Let's find, for LaAl3C3 (P6_3/mmc), the pressure at which the density is 4.74 g/cm³, allowing 0.01 g/cm³ either way. The calculations are done with PBEsol in Quantum ESPRESSO. Our options for the calculation are 0, 3, 6 and 9 GPa. Any answer has to be one of these.

Starting with 0 GPa, the result is 4.56 g/cm³. So far the result is too low. We know that pressure raises the density. That points us to 3 GPa, which comes out at 4.65 g/cm³.

A linear estimate from the last two runs points to about 6.0 GPa. Taking the nearest available setting, 6 GPa, we get 4.74 g/cm³. Close enough to 4.74 g/cm³, and the search ends after three runs.